Finding the biaxial strain in the (001) plane that gives NbMnAlCo (F-43m) a chosen mean nearest-neighbour distance

Calculations with LDA in SIESTA locate the biaxial strain in the (001) plane at which the mean nearest-neighbour distance of NbMnAlCo (F-43m) comes to 2.514 Å, accepting a deviation of 0.001 Å. We compute this quantity only at -1.5, -1, -0.5 and 0 %.

Starting at 0 %, we obtain a value of 2.527 Å.

With the current value too high, we turn to -0.5 %, because stretching a crystal usually moves its atoms apart. This run yields 2.522 Å.

A linear estimate from the last two runs puts the target near -1.30 %, so we run at -1.5 %, the closest available setting, and obtain 2.513 Å.

The run at -1.5 % gives 2.513 Å and meets the target of 2.514 Å, after three runs in total.